Search over pressure for a chosen volume per atom of CdS (zinc blende)

At which pressure does the volume per atom of CdS (zinc blende) reach 24.098 Å³, within 0.100 Å³? I answer this with Stillinger-Weber calculations in LAMMPS. In this workflow I am limited to the settings 0, 2, 4 and 6 GPa.

At 0 GPa, the first calculation yields 24.833 Å³. At this point the result was too high. It is known that pressure lowers the volume per atom, so the next run used 4 GPa and gave 23.381 Å³. From the last two runs, a linear estimate gives roughly 2.0 GPa. I use 2 GPa, as close as the settings allow, and get 24.067 Å³. With that, the target is met and no further runs are needed.